Matching a required mean nearest-neighbour distance within a set of crystals of space group I-42m

The aim is to find, among 10 crystals of space group I-42m, one with a mean nearest-neighbour distance of 2.1420 Å to within 0.0300 Å. I compute the mean nearest-neighbour distance for one candidate at a time using MACE-MPA-0 in MACE 0.3.16.

For guidance, the table below gives the known mean atomic mass of each candidate.

```
candidate	mean atomic mass (u)
ZrGe3O8	36
Na3BiO4	43
GaInAg2S4	66
ZnAu2SnTe4	136
SrTi2SnO6	40
Cu3SbS4	55
KZr2BiO6	53
CaHf2PbO6	70
GaCd2AgSe4	90
La4Mn2FeCoSn4	105
```

I guide the selection by a trend seen in earlier results for crystals of space group I-42m: a higher mean atomic mass mostly comes with a larger mean nearest-neighbour distance.

For the first candidate, GaInAg2S4, the calculation gives 2.4103 Å. With the result above the target, I move to ZrGe3O8, whose mean atomic mass of 36 u is lower. The calculation gives 1.8447 Å. From a linear estimate based on the last two results, I expect the target near a mean atomic mass of 52 u. The nearest remaining candidate is KZr2BiO6, at 53 u, which yields 2.2219 Å. Too high. A crystal with a lower mean atomic mass comes next, namely Na3BiO4 at 43 u, which gives 2.1566 Å. This crystal is the one sought, as its value is close enough to 2.1420 Å to meet the tolerance.